The aim is to find the pressure at which GaIn2Sb2As (P3m1) has a maximum zone-centre phonon frequency without LO shift of 205 cm⁻¹ (tolerance 2 cm⁻¹). Calculations were run with RPBE in the unnamed code. The available settings are limited to 0, 1.5, 3, 4.5 and 6 GPa.

The first run, at 0 GPa, gives 195 cm⁻¹. An undershoot at the very first run, which used the outermost setting, leaves a single direction open. Moving one step in that direction, to 3 GPa, gives 211 cm⁻¹. A straight line through the last two runs reaches the target at about 1.9 GPa. The nearest available setting is 1.5 GPa, which gives 204 cm⁻¹. This meets the target within the tolerance, and the search finished after three runs.